We want the shear strain between [001] and [010] at which MnNiCl4 (Cmmm) has a mean nearest-neighbour distance of 2.425 Å, with a tolerance of 0.001 Å. Each run is a PBE calculation in Quantum ESPRESSO. The available settings are 0, +0.75, +1.5 and +2.25 %. Values between them cannot be run.

We start at 0 %. The result is 2.436 Å.

The result of the first run, made at the edge of the range of settings, was above the target. This leaves settings on one side only. Of these, +1.5 % is run next, with the result 2.429 Å.

A linear estimate from the last two runs puts the target near +2.36 %. We use the closest available setting, +2.25 %. It gives 2.426 Å.

The value is close enough to the target of 2.425 Å, so no further run is needed.